InP (zinc blende): finding the thickness of a film with (110) faces that gives the wanted electron affinity

I wanted the thickness of a film with (110) faces at which InP (zinc blende) has an electron affinity of 4.095 eV, to within 0.040 eV. To find it, I ran HSE06@PBE in GPAW. All structures come from an earlier relaxation with PBE. Runs are possible at 4.2, 8.4, 12.6 and 16.8 Å and at no other settings.

First run: 8.4 Å, result 3.842 eV.

The result is too low. I made a second run at 16.8 Å to find the direction, and it gives 4.117 eV.

This lies within the tolerance, which ends the search after two runs.